**Tuning the volume per atom of Mg3BN3 (P4/mmm) by biaxial strain in the (100) plane**

To find the biaxial strain in the (100) plane at which Mg3BN3 (P4/mmm) had a volume per atom of 10.626 Å³, within 0.020 Å³, a series of HSE06 calculations was run in VASP. Runs were possible at -0.75, 0, +0.75 and +1.5 % and at no intermediate or further settings.

At +1.5 %, the first run gave 10.908 Å³. At this stage the result was too high. It is known that stretching a crystal usually gives it more volume, so the search moved to 0 %. There the value was 10.624 Å³. This was within the tolerance, and the search ended there. An interpolation between the runs placed exactly 10.626 Å³ at about +0.011 %.